The aim was to find the thickness of a film with (11-20) faces that brings the mean nearest-neighbour distance of BN (wurtzite) to 1.4581 Å, within 0.0020 Å. The calculations used PBEsol in GPAW 26.7.0. The calculations are limited to 3.8, 5.1, 6.4 and 7.6 Å.

At 5.1 Å, the first calculation gave 1.4625 Å. The result exceeded the target. A second run at 3.8 Å was needed to see which way to move, and it gave 1.4578 Å. This lies within the tolerance of the target value. No further runs are needed.